At what biaxial strain in the (010) plane does In4NiAg6Au (Cm) reach an in-plane stress of −3.06 GPa, to within 0.30 GPa? Calculations with r2SCAN in VASP answer this. Any answer must be taken from the settings that can actually be run, which are -2, -1, +1 and +2 %.

The first run, at −1 %, gives −1.42 GPa. As more stretching needs more tensile stress, and the result so far is too high, −2 % is tried next. It yields −3.08 GPa. That is close enough to the target of −3.06 GPa, and the search stops after two runs.